The question here is what strain along [001] under uniaxial stress brings the Fermi velocity of InPtSn (half-Heusler) to 10.822 ×10⁵ m/s, within 0.020 ×10⁵ m/s. Runs with r2SCAN in VASP 6.6.1 are used to find it. The calculations use structures that had first been relaxed with PBEsol. The data set contains runs for 0, +1.2, +2.4 and +3.6 %, and for no other settings.

The first run, at +1.2 %, gives 10.963 ×10⁵ m/s. The result lies above the target. To learn which way to go, a second run is made at +2.4 %, giving 10.831 ×10⁵ m/s. This meets the target of 10.822 ×10⁵ m/s within the tolerance. The search took two runs in total.